## Crystals of space group R-3m: screening for a given maximum atomic spin moment

I looked for a crystal among 11 crystals of space group R-3m with a maximum atomic spin moment of 2.2 μB, give or take 0.1 μB. Each candidate was calculated in turn with LDA in GPAW. Before these calculations, the structures had been relaxed with PBEsol.

Earlier calculations already give the density of states near the Fermi level for all candidates. Here they are:

```
candidate   DOS within 0.2 eV of the Fermi level (states/eV per atom)
Co3Pb2                                                            1.5
MnFeCo3Ni3                                                        1.3
MnFe3                                                             1.3
FePd                                                              0.9
NiPt                                                              1.6
Co3PtGeS2                                                         1.1
FeNi                                                              1.1
Ni5Cu3                                                            1.3
Hf2FePt3                                                          0.9
Fe2SeO                                                            0.9
CoPd                                                              1.1
```

The choice follows a trend seen earlier among crystals of space group R-3m, where a higher density of states near the Fermi level mostly goes with a smaller maximum atomic spin moment.

First candidate: Ni5Cu3, with 0.3 μB. To bring the value up I chose FePd, with a lower density of states near the Fermi level (0.9 states/eV per atom). It gives 2.8 μB. Above the target, so I went to a higher density of states near the Fermi level. FeNi (1.1 states/eV per atom) gives 2.2 μB. FeNi, at 2.2 μB, meets the target.